The question is at which pressure the Drude plasma energy of CdAg (CsCl type) reaches 9.316 eV, within 0.004 eV. We answer it with PBE calculations in FLEUR. Before these calculations, all structures had been relaxed with PBEsol. Only the settings 0, 1.5, 3 and 6 GPa can be used here, so any value in between has to be judged from these runs.

At 0 GPa, the result is 9.250 eV.

We began at the edge of the range of settings, and the value fell short. The search can only continue on the remaining side, and the next candidate is 1.5 GPa, giving 9.314 eV.

That meets the target within the tolerance, which ends the search after two runs.